# Setting the biaxial strain in the (001) plane to hit a target band gap for Ba2HfTiO6 (P4/mmm)

The band gap of Ba2HfTiO6 (P4/mmm) should come to 1.79 eV, within 0.01 eV. I searched for the biaxial strain in the (001) plane that does this, using PBE in GPAW 26.7.0. Keep in mind that the settings are limited to 0, +0.75, +1.5 and +2.25 %.

The first run, at +0.75 %, gave 1.75 eV. That is too low. One run doesn't tell which way to go, so I ran a second one at 0 %. It gave 1.79 eV. This lies within the tolerance of the target. The search took two runs.